Identifying a crystal with a chosen lattice parameter c among crystals of space group P3m1 that contain hydrogen

Which of 11 crystals of space group P3m1 that contain hydrogen has a lattice parameter c of 5.4025 Å, within 0.0200 Å? We calculate the lattice parameter c one candidate at a time with PBE in CP2K.

The table lists each candidate with its known mean atomic mass.

```
candidate  mean atomic mass (u)
BaAlGeH                      59
BaGaGeH                      70
SrAlGeH                      47
KLaZnH6                      28
AlGePbH                      77
SrGaGeH                      58
GaCdGeH                      64
SrAlSiH                      36
CaGaGeH                      46
SrGaSiH                      47
CaGaSiH                      35
```

The choice of the next candidate follows a trend seen in earlier results for crystals of space group P3m1 that contain hydrogen: a higher mean atomic mass mostly accompanies a larger lattice parameter c.

1. For CaGaSiH, the first candidate, the lattice parameter c comes out as 4.7841 Å.
2. To raise the result, the search moves to a higher mean atomic mass with GaCdGeH (64 u), which gives 5.4074 Å.

This is the crystal sought, and the search ends after two runs.